## Search among crystals that contain calcium for a given formation energy

Sought among 14 crystals that contain calcium: a formation energy of −0.82 eV/atom, within 0.09 eV/atom. Candidates are calculated one at a time with PBEsol in GPAW 26.7.0. Earlier calculations give the volume per atom of each candidate:

| candidate | structure | volume per atom (Å³) |
|---|---|---|
| CaTa4Sn3O14 | R-3m | 13.4 |
| Ca3SeC | Pm-3m | 23.4 |
| Ca3SnH2 | Cmcm | 21.3 |
| CaMg2Bi2 | P-3m1 | 29.5 |
| CaHF | half-Heusler | 13.1 |
| CaSO4 | F-43m | 25.4 |
| CaMgPb2P4 | I-4 | 28.2 |
| CaAlSnBO6 | R3 | 11.8 |
| CaNbO3 | cubic perovskite | 12.6 |
| Ca2Cu2AsP | P-6m2 | 18.7 |
| CaCoSi2O6 | C2/c | 11.0 |
| CaW2PbS6 | P4/mmm | 20.6 |
| Sr2CaMoO6 | Fm-3m | 13.9 |
| Ca2AgSn | Amm2 | 27.2 |

In earlier results for crystals that contain calcium, volumes per atom and formation energies mostly rise together: a larger volume per atom usually means a higher formation energy. This guides the choice. CaMgPb2P4 first. Its formation energy comes out as −0.14 eV/atom. Above the target, so a smaller volume per atom is tried next. Ca3SeC, at 23.4 Å³, gives −0.57 eV/atom. A straight line through the last two results gives a volume per atom of about 20.6 Å³. The nearest candidate left, CaW2PbS6 with 20.6 Å³, gives −0.53 eV/atom. Contrary to the rule of thumb, CaW2PbS6 moved the result away from the target. Something besides volume per atom matters here. The search goes on. With the result too high, the search moved to a smaller volume per atom: Ca2Cu2AsP (18.7 Å³), which gave −0.85 eV/atom. Close enough to −0.82 eV/atom, so this is the crystal sought.